Which biaxial strain in the (001) plane brings the density of GaTlAsP (Pmm2) to 6.15 g/cm³, within 0.01 g/cm³? Calculations with PBE, done in GPAW, settle this. Only the settings -1.5, -0.75, 0, +0.75 and +1.5 % can be computed.

The first run, at 0 %, gives 6.05 g/cm³.

Result so far: too low. From physics, stretching a crystal usually lowers its density. The search therefore continues with -0.75 %, which gives 6.10 g/cm³.

Drawing a straight line through the last two results points to about -1.50 %. The next run is at -1.5 %, the nearest possible. It gives 6.15 g/cm³.

This is within the tolerance. The search ends.